# Finding the biaxial strain in the (111) plane that gives Mg4TeSe3 (Pm-3m) a target density

The question here is at which biaxial strain in the (111) plane the density of Mg4TeSe3 (Pm-3m) reaches 4.51 g/cm³, within 0.01 g/cm³. We answer it with HISS calculations in the unnamed code. You can choose from -2, -1, 0, +1 and +2 %. Other settings cannot be run.

Our first setting is +1 %, which gives 4.32 g/cm³. So far the value is too low, and stretching a crystal usually lowers its density. That points to -1 % as the next setting, and it gives 4.45 g/cm³. A linear estimate from the last two runs suggests -1.9 %. The nearest setting on offer is -2 %, and it gives 4.51 g/cm³. That is close enough to 4.51 g/cm³, and the search ends after three runs.

The table below lists every run described above, in the order they were carried out.

```
strain (%),density (g/cm³)
1,4.32
-1,4.45
-2,4.51
```